### Biaxial strain in the (001) plane as a means to set the band gap of LaTiAlPbO6 (P4_2/mmc)

This section finds the biaxial strain in the (001) plane at which LaTiAlPbO6 (P4_2/mmc) has a band gap of 2.418 eV, within 0.007 eV. The runs use r2SCAN in VASP. The calculations cover only the settings -3, -2, -1 and 0 %.

At 0 %, the first run gives 2.521 eV.

Too high a result at the end of the range leaves only one direction open. The first run gave such a result. The next run therefore uses -2 %. It yields 2.420 eV.

This is within the tolerance. The search ends here.